Which of 12 crystals that contain titanium has a formation energy of -0.83 eV/atom, within 0.10 eV/atom? The formation energy is calculated for one candidate at a time, with PBEsol in VASP. The mean atomic mass is already available for each candidate. It is shown in the table.

```json
[
  {"candidate": "ZrHf2Ti3Al2Ni", "structure": "Pm", "mean atomic mass (u)": 78.3},
  {"candidate": "HfTi3O8", "structure": "Immm", "mean atomic mass (u)": 37.5},
  {"candidate": "Ti4IrW3Si8", "structure": "Pm", "mean atomic mass (u)": 72.5},
  {"candidate": "Ti2VWO8", "structure": "Pmmm", "mean atomic mass (u)": 38.2},
  {"candidate": "TiVCo6N2", "structure": "Fm-3m", "mean atomic mass (u)": 48.0},
  {"candidate": "TiIr3Ru3Mo", "structure": "P4mm", "mean atomic mass (u)": 128.0},
  {"candidate": "HfTiNb2Si8", "structure": "Imm2", "mean atomic mass (u)": 53.1},
  {"candidate": "Ti2TaN3", "structure": "Cm", "mean atomic mass (u)": 53.1},
  {"candidate": "SmTi2AlN", "structure": "P4/mmm", "mean atomic mass (u)": 57.4},
  {"candidate": "TiVHg", "structure": "I4mm", "mean atomic mass (u)": 99.8},
  {"candidate": "TiTaAlRu", "structure": "Pmmm", "mean atomic mass (u)": 89.2},
  {"candidate": "Ti6SeS5", "structure": "P-6m2", "mean atomic mass (u)": 43.9}
]
```

Earlier results for crystals that contain titanium show that those with a higher mean atomic mass mostly have a higher formation energy. This trend guided the choice of candidates.

The search begins with Ti6SeS5, which gives -1.52 eV/atom. The value is too low. The search moves to a higher mean atomic mass. SmTi2AlN, with 57.4 u, gives -0.76 eV/atom. SmTi2AlN meets the target with -0.76 eV/atom. The search took two runs.